**Search over strain along [0001] under uniaxial stress for a prescribed transverse strain of Al5GaN6 (P3m1)**

To identify the strain along [0001] under uniaxial stress giving a transverse strain of 0.3 % (tolerance 0.1 %) for Al5GaN6 (P3m1), we performed PET-MAD-S 1.6 calculations in UPET 0.3.1 at several settings. Runs are available at -2.4, -1.2, +1.2 and +2.4 % and at no other settings.

We began at −2.4 %, which yields 0.5 %. Because a crystal that is stretched in one direction usually shrinks across it, a result that is too high points towards −1.2 %. The calculation at that setting gives 0.2 %.

As this falls within the tolerance, the search stops, having taken two runs in total. Interpolated between the calculated settings, the exact value 0.3 % lies at approximately −1.60 %.